The task is to find the share of Te replaced by S that gives MgZnCd2Te4 (I-4) a Poisson's ratio of 0.3308 within 0.0003. Each run is a PET-OMat-S calculation in UPET 0.3.1. The set of possible settings is fixed: 25, 50, 75 and 100 %.

A first calculation at 100 % returns 0.3316.

The opening run was at the limit of the settings and gave too high a value. All other settings are therefore on the same side, and 75 % came next. It returned 0.3303.

The target of 0.3308 lies between the results for the neighbouring settings 75 % and 100 %, but neither is within the tolerance. The closer one is 75 %, at 0.3303. A straight line between the two results reaches the target at about 85 %.